Our aim is a maximum zone-centre phonon frequency without LO shift of 154.76 cm⁻¹ for BaS (rock salt), within 0.60 cm⁻¹, by choosing the pressure. We find the right setting through LDA calculations done with Quantum ESPRESSO 7.5. Calculations can be run only at the settings 0, 0.5, 1 and 1.5 GPa.

We begin at 0 GPa, which gives 153.50 cm⁻¹. Since the first run sat at an extreme setting and gave too low a value, only one direction is left to search. The next run used 0.5 GPa. It gave 156.72 cm⁻¹. At this point the search stops. The results for 0 GPa and 0.5 GPa, two adjacent settings, enclose the target of 154.76 cm⁻¹, but neither is within the tolerance, and no setting lies between them. Of the two, 0 GPa comes closest with 153.50 cm⁻¹. Interpolating linearly, one would expect the target near 0.20 GPa.